We looked for a maximum zone-centre phonon frequency without LO shift of 978 cm⁻¹, within 20 cm⁻¹, among 9 crystals that contain lead. One candidate at a time was calculated with PET-OMat-S in UPET. For each candidate, the mean nearest-neighbour distance has been calculated previously. The values are collected below.

```
candidate                  mean nearest-neighbour distance (Å)
Si2PbN4 (P2_1/m)                                         1.793
SnPbO3 (cubic perovskite)                                2.235
Mg2Pb3Se2S3 (R3m)                                        2.848
MgPb2Te2Se (I4/mmm)                                      2.891
CdSnPbS3 (P3m1)                                          2.855
Zn3PbTe2SeS (Cm)                                         2.536
MnNiRhPb (F-43m)                                         2.730
TiCo6Si3Pb3 (P3m1)                                       2.480
ZrCu2PbTe4 (Pm)                                          2.688
```

In earlier results for crystals that contain lead, crystals whose mean nearest-neighbour distance is larger mostly have a lower maximum zone-centre phonon frequency without LO shift. We rely on this trend when selecting candidates.

Mg2Pb3Se2S3 was calculated first and gave a maximum zone-centre phonon frequency without LO shift of 301 cm⁻¹.

The last result fell short of the target. We therefore moved to a smaller mean nearest-neighbour distance and calculated Si2PbN4 (1.793 Å), obtaining 981 cm⁻¹.

It is therefore the crystal that was looked for. The search required two runs.